## In search of the right biaxial strain in the (0001) plane: the mean nearest-neighbour distance of NiCl2 (R-3m)

At which biaxial strain in the (0001) plane does the mean nearest-neighbour distance of NiCl2 (R-3m) come to 2.3588 Å, within 0.0020 Å? I tried to answer this with PBE+D3(BJ) calculations in VASP. Only the following settings could be computed: -4.5, -3, -1.5 and 0 %.

My first run, at 0 %, gives 2.3835 Å. So far the value was too high. It is well established that stretching a crystal usually moves its atoms apart, so the next setting to try was -1.5 %, and it gave 2.3706 Å. Drawing a straight line through the last two results, I expect the target near -2.9 %. I ran the closest available setting, -3 %, and got 2.3588 Å. This falls within the tolerance, and I stopped there.